# Matching an ionisation energy within films with (010) faces that contain arsenic

Target: an ionisation energy of 5.01 eV ± 0.02 eV, among 13 films with (010) faces that contain arsenic. Each ionisation energy is calculated individually with PBEsol in the unnamed plane-wave code. For each candidate, the band gap is already known from previous calculations:

```
candidate,crystal structure,film,band gap (eV)
GaInAsP(010),Cm,6.1 Å,0.363
AlGa4InAs6(010),Cm,6.1 Å,0.220
AlGaIn2As4(010),Cm,8.3 Å,1.041
Al3InAs4(010),Cm,6.1 Å,0.927
RuAs2(010),Pnnm,15.4 Å,0.178
AlGaIn3As5(010),Cm,4.2 Å,1.590
GaIn4Sb3As2(010),Cm,6.7 Å,0.163
AlGa3As2P2(010),Cm,5.9 Å,0.251
Al2GaInSbAs3(010),Cm,4.2 Å,1.562
AlAsN2O(010),Cc,8.7 Å,2.124
Al3AsP2(010),Imm2,11.7 Å,0.969
Al4GaAs5(010),Cm,6.0 Å,0.210
AlGa4SbAs4(010),Cm,8.2 Å,0.863
```

Among films with (010) faces that contain arsenic, a larger band gap has mostly gone with a higher ionisation energy in earlier results. The search uses this to pick candidates.

The search begins with AlGaIn2As4(010), whose ionisation energy is 5.06 eV. Too high. The next candidate, Al3AsP2(010), has a smaller band gap of 0.969 eV and gives 5.52 eV. Al3AsP2(010) goes against the rule of thumb: its result is further from the target, so other factors besides the band gap matter. Since the value is too high, we choose GaIn4Sb3As2(010), whose band gap is smaller at 0.163 eV. The result is 4.72 eV. A linear estimate from the last two results points to a band gap near 0.455 eV. The closest remaining candidate is GaInAsP(010), at 0.363 eV, with a result of 5.14 eV. A straight line through the last two results puts the target at a band gap of about 0.301 eV. Of the remaining candidates, AlGa3As2P2(010) comes nearest (0.251 eV) and gives 5.29 eV. This runs against the rule of thumb. The result for AlGa3As2P2(010) lies further from the target, so the band gap does not tell the whole story. Since the value is too high, we choose RuAs2(010), whose band gap is smaller at 0.178 eV. The result is 5.02 eV. It is the crystal that was looked for, found after six runs.